For SiGe (zinc blende), I want the share of Ge replaced by C that puts the transverse speed of sound at 4.035 km/s, within 0.060 km/s. The runs use PBEsol in SIESTA 5.4.2. The available settings are 0, 25, 75 and 100 %, and I have no runs between them.

At 75 %, the first result is 5.501 km/s. The result lies above the target, but the direction is not yet clear from one run, so I try 100 %. That gives 7.687 km/s. I turn to the other side with 25 %, as the last step went the wrong way. This gives 4.068 km/s. That is close enough to the target of 4.035 km/s, and the search ends here.